### Setting the mean nearest-neighbour distance of Co7Cu (P4/mmm) by adjusting the biaxial strain in the (001) plane

Target: a mean nearest-neighbour distance of 2.4721 Å for Co7Cu (P4/mmm), within 0.0010 Å. The biaxial strain in the (001) plane is varied in MEAM runs with LAMMPS. Runs are possible only at -1.5, -1, -0.5 and 0 %.

The search starts at −0.5 %, which gives 2.4958 Å.

Because stretching a crystal usually moves its atoms apart, a value that is too high points to −1.5 % as the next setting. It gives 2.4725 Å. This is within tolerance of the target, so the search ends.